For WMoSe4 (P-6m2), the question is what biaxial strain in the (0001) plane gives a minimum direct gap of 1.738 eV, within 0.020 eV. Runs at different settings were calculated in PySCF 2.15.1 with HSE06. Before these calculations, the crystal structures were relaxed with PBE+D3(BJ), which is another method. Only a fixed set of settings is available for the runs, namely -1.2, 0, +1.2 and +2.4 %.

A first run is made at −1.2 %, and it gives 2.029 eV. Since the first result was too high and it came from the setting at the very end of the range, the search had to move in the only direction left. This led to +1.2 %, which gave 1.742 eV. This is within the tolerance of the target, so the search ends here.